## Finding the biaxial strain in the (001) plane that gives SiO2 (C222_1) the wanted volume per atom

We want the biaxial strain in the (001) plane at which SiO2 (C222_1) has a volume per atom of 15.4 Å³, give or take 0.1 Å³. I used rigid-ion Morse in LAMMPS 22 Jul 2025 to find it. Any run would have to use one of -0.75, 0, +0.75 and +1.5 %.

I started at 0 %. That gives 15.2 Å³.

Right now the value is too low. Since stretching a crystal usually gives it more volume, I moved to +0.75 %. The value there is 15.4 Å³.

That is close enough to the target of 15.4 Å³, and I stopped there.